# Finding a wanted Young's modulus among crystals that contain aluminium

This section looks for a Young's modulus of 73.16 GPa among 11 crystals that contain aluminium, with a tolerance of 4.00 GPa. Calculations use SevenNet-0 in SevenNet and are done one by one.

For each candidate, the formation energy from earlier calculations is shown in the table.

```
candidate,structure,formation energy (eV/atom)
AlCuSnO4,Imma,-1.66
Al7As6P,R3m,-0.52
Al2NiCuPt,P3m1,-0.58
ZnAl3,P6_3/mmc,0.02
ScAl2InN4,P-42m,-1.06
YAlGaN3,P2_1,-1.14
AlAu2PbO4,P-6m2,-1.10
AlGaInP3,P3m1,-0.41
Al4SbPN2,P3m1,-0.57
AlCu2Mo,F-43m,0.03
AlGa4As5,Imm2,-0.38
```

For crystals that contain aluminium, a higher formation energy mostly goes with a lower Young's modulus. The choice of candidate follows this.

AlAu2PbO4 is calculated first. The Young's modulus is 79.39 GPa.

This is too high. A crystal with a higher formation energy is next: Al2NiCuPt, with -0.58 eV/atom. It gives 103.77 GPa.

This goes against the rule of thumb: Al2NiCuPt moved the value away from the target. So the formation energy alone does not decide it. We continue. To bring the value down, a crystal with a higher formation energy is chosen. This is AlGa4As5 (-0.38 eV/atom), which gives 72.12 GPa.

This crystal matches the target. No further candidates are needed.